### Volume per atom among crystals that contain nickel

The task is to find, among 9 crystals that contain nickel, one with a volume per atom of 18.11 Å³, within 0.30 Å³. Candidates are calculated one by one with HSE12s in the unnamed code.

For each candidate the mean atomic mass is available in advance:

```
candidate           mean atomic mass (u)
FeNi3 (Cu3Au type)                 57.98
Ti2Ni (I4/mcm)                     51.48
Hf2Ni (I4/mcm)                    138.56
Zr2Ni (I4/mcm)                     80.38
Al2NiPt (Heusler)                  76.93
NiAgO2 (R-3m)                      49.64
Al3NiRh2 (P4/mmm)                  57.58
Al2NiRh (Heusler)                  53.89
Al3NiRu2 (P4/mmm)                  56.96
```

For crystals that contain nickel, a higher mean atomic mass mostly goes with a larger volume per atom. We use this to pick the next candidate. For Al2NiRh, the first candidate, the calculation gives 12.45 Å³. The value falls short. The choice moves to a higher mean atomic mass: Hf2Ni, at 138.56 u. It gives 18.01 Å³. The tolerance is met, so this is the crystal we wanted.